# Searching crystals that contain yttrium for a wanted band gap

Among 10 crystals that contain yttrium, which one reaches a band gap of 1.686 eV, within 0.100 eV? We calculate the band gap with LDA in VASP, candidate by candidate.

The following table lists the formation energy of the candidates. All values come from earlier calculations.

| candidate | formation energy (eV/atom) |
|---|---|
| YAlN2 (P-6m2) | -1.384 |
| YAlAsP (R3m) | -0.618 |
| La2YScO6 (P4/mmm) | -3.537 |
| Y2Sc5N7 (R-3m) | -2.213 |
| LuY2ScTa4O16 (C2) | -3.628 |
| LaYO3 (P-6m2) | -3.616 |
| YAl3N4 (Pm-3m) | -1.295 |
| Y3In5N8 (Cmm2) | -0.815 |
| LaYO3 (R-3c) | -3.814 |
| La2YScO6 (Cm) | -3.799 |

The trend holds within crystals that contain yttrium. Earlier results link a higher formation energy to a smaller band gap in most cases. So the formation energy guides the choice.

The search begins with YAlN2, which gives 0.541 eV. We are below the target. We pick a crystal with a lower formation energy. That is Y2Sc5N7, with -2.213 eV/atom, and it gives 0.000 eV. The result for Y2Sc5N7 moved away from the target, against the rule of thumb. So the formation energy is not all that counts. The search continues. We are below the target. We pick a crystal with a lower formation energy. That is La2YScO6 (Cm), with -3.799 eV/atom, and it gives 3.429 eV. The result is too high. La2YScO6 (P4/mmm) has a higher formation energy, namely -3.537 eV/atom. It comes out at 1.741 eV. This is the crystal we were looking for. Its result matches the target, 1.686 eV.